# Selecting a crystal from films that contain titanium by its density of states near the Fermi level

This part of the report searches 11 films that contain titanium for one with a density of states near the Fermi level of 1.58 states/eV per atom, within 0.02 states/eV per atom, and the density of states near the Fermi level of each candidate is calculated in turn with PBEsol in VASP. Earlier calculations provide the mean nearest-neighbour distance of all the candidates, and these values are collected in the following table.

\begin{tabular}{lrrr}
\hline
candidate & crystal structure & film & mean nearest-neighbour distance (Å) \\
\hline
Ti2S2O(11-20) & P-6m2 & 6.7 Å & 2.148 \\
TiNb(110) & I4\_1/amd & 6.8 Å & 2.695 \\
HfTi4N5(010) & Immm & 6.4 Å & 2.069 \\
TiSi(010) & Pnma & 5.4 Å & 2.432 \\
TiMoN(11-20) & P3m1 & 4.5 Å & 1.971 \\
TiNi3(0001) & P6\_3/mmc & 14.4 Å & 2.454 \\
TiFeCo2(110) & – & 8 Å, Ti at the surface & 2.386 \\
TiAl3Cu(11-20) & P3m1 & 4.2 Å & 2.553 \\
TiWO4(100) & Pmn2\_1 & 8.5 Å & 1.878 \\
TiSiGe(010) & C2/c & 8.4 Å & 2.540 \\
Ti3CN2(010) & Cmmm & 6.4 Å & 2.059 \\
\hline
\end{tabular}

Earlier results for films that contain titanium show that those with a larger mean nearest-neighbour distance mostly also have a higher density of states near the Fermi level, and this trend was used to guide the choice of candidates.

1. The first calculation was done for HfTi4N5(010), and the result is 0.40 states/eV per atom.
2. The value is below the target, so the search moves to a candidate with a larger mean nearest-neighbour distance. This is TiAl3Cu(11-20), whose mean nearest-neighbour distance is 2.553 Å, and it gives 0.78 states/eV per atom.
3. Because the last result is too low, TiNb(110) was taken next, as its mean nearest-neighbour distance of 2.695 Å is larger, and the calculation gives 1.58 states/eV per atom.

This meets the target: TiNb(110) gives 1.58 states/eV per atom, after three runs in total.